The aim of this experiment is to find the pressure at which Sr3Hf2O7 (I4/mmm) has a band gap of 3.934 eV, with a tolerance of 0.004 eV. The runs use MS2 in VASP. Before these calculations, the crystal structures had been relaxed with PBE. Calculations are available only at the following settings: 0, 2.5, 5, 7.5 and 10 GPa.

Run 1 is made at 0 GPa. It gives 3.849 eV. The starting setting was the most extreme one available, and the value it produced was too low. It follows that the answer must lie among the settings on one side only. The next step therefore takes 5 GPa, with the result 3.896 eV. Assuming a straight-line dependence through the last two runs, the target would be met at about 9.0 GPa. At 10 GPa, the nearest available setting, the result is 3.932 eV. The deviation from the target is now within the tolerance. The search therefore ends after three runs.

Each run mentioned above appears once in the table below, in the order of execution.

| pressure (GPa) | band gap (eV) |
|---|---|
| 0 | 3.849 |
| 5 | 3.896 |
| 10 | 3.932 |